Tuning the volume per atom of TiNbGe2 (Cmmm) by biaxial strain in the (001) plane

The biaxial strain in the (001) plane required for TiNbGe2 (Cmmm) to have a volume per atom of 15.87 Å³, within a tolerance of 0.01 Å³, is found through a series of PBEsol calculations in Quantum ESPRESSO. Runs can be carried out at -1.5, -1, -0.5 and 0 %, and at no other setting.

The search begins at -1.5 %, where the result is 15.80 Å³.

It is known that stretching a crystal usually gives it more volume. As the result so far is too low, the search moves to -0.5 %, where the value is 15.96 Å³.

The last two runs, joined by a straight line, point to roughly -1.06 %. At -1 %, the closest setting that can be used, the result is 15.87 Å³.

This value lies within the tolerance of the target, so the search stops here.